Crystals that contain chlorine screened for a given band gap

The band gap was to come to 4.7 eV, within 0.2 eV, for one of 16 crystals that contain chlorine. The candidates were calculated singly with PBE in VASP.

The candidates, with their formation energy from earlier calculations, were as follows.

| candidate | formation energy (eV/atom) |
|---|---|
| Cd3Cl4F2 (I4/mmm) | -1.35 |
| Cs2AgBiCl6 (Fm-3m) | -1.38 |
| Na2Ti3Cl8 (R-3m) | -1.53 |
| In7CCl12 (R-3) | -0.71 |
| BaSrCl2F2 (Imma) | -3.27 |
| Cd4BiAsCl2 (P3m1) | -0.31 |
| CsPbI2Cl (P4/mmm) | -1.27 |
| KSrCl3 (P4/mbm) | -2.27 |
| CsSnIBrCl (P4/mmm) | -1.27 |
| AlCl3 (P321) | -1.30 |
| Li4BrCl3 (Cmmm) | -1.78 |
| Be2InN2Cl (P-6m2) | -0.30 |
| Li6BrClO2 (P4/mmm) | -1.79 |
| Cs2KScCl6 (Fm-3m) | -2.13 |
| Li5AuCl6 (R3) | -1.53 |
| Cu3Ag2BrCl4 (R3m) | -0.40 |

Previous results for crystals that contain chlorine indicated that the band gap mostly fell as the formation energy rose, those with a higher formation energy having a smaller band gap. The search followed this.

For CsSnIBrCl, the first candidate, the band gap came out as 0.4 eV. Since the value fell short of the target, BaSrCl2F2, with its lower formation energy of -3.27 eV/atom, was taken next, giving 5.7 eV. Since the value exceeded the target, KSrCl3, with its higher formation energy of -2.27 eV/atom, was taken next, giving 4.7 eV. This was the crystal that was sought, and the search stopped after three runs.